The question here is at which biaxial strain in the (0001) plane the strain normal to the plane of ScTaInC (P6_3mc) reaches -0.773 %, within 0.080 %, and we answer it with PBEsol calculations in GPAW. Because runs can only be done at -1.6, -0.8, +0.8 and +1.6 %, the question has to be settled at one of these settings.

Starting from +0.8 %, the result is -0.389 %.

Our current value is too high. Physics points the way here: a crystal that is stretched in a plane usually gets thinner across it. Following that, we moved to +1.6 % and obtained -0.779 %.

With that, the result sits within the tolerance of the target, and the search closes after two runs.

Between the runs, the value of -0.773 % would be hit exactly at around +1.588 %.